The target is a maximum zone-centre phonon frequency without LO shift of 372.93 cm⁻¹, within 8.00 cm⁻¹, among 10 crystals that contain arsenic. Each candidate is calculated in turn with PET-OMat-S, using UPET. For every candidate the mean atomic mass is already available:

| candidate | mean atomic mass (u) |
|---|---|
| ScVAs2 (R-3m) | 61.44 |
| CaAl4As4Se (R3m) | 52.67 |
| CaPd2As2 (I4/mmm) | 80.55 |
| Al6AsP5 (C222) | 32.64 |
| GaIn4As4P (I4mm) | 85.97 |
| Al2InAsP2 (I-4m2) | 50.94 |
| GaInSbAs (Pmm2) | 95.31 |
| BeGeAsP (R3m) | 46.88 |
| Al4CdAs4Se (R3m) | 59.90 |
| Rh4SiAs (R-3m) | 85.77 |

Among crystals that contain arsenic, a higher mean atomic mass has mostly gone with a lower maximum zone-centre phonon frequency without LO shift in earlier results, and the search uses this to choose.

The search opens with Al2InAsP2, whose maximum zone-centre phonon frequency without LO shift comes out as 411.61 cm⁻¹.

With the result too high, Al4CdAs4Se is chosen for its higher mean atomic mass of 59.90 u. It returns 378.24 cm⁻¹.

Here the crystal that was looked for is found, and no further candidates are needed.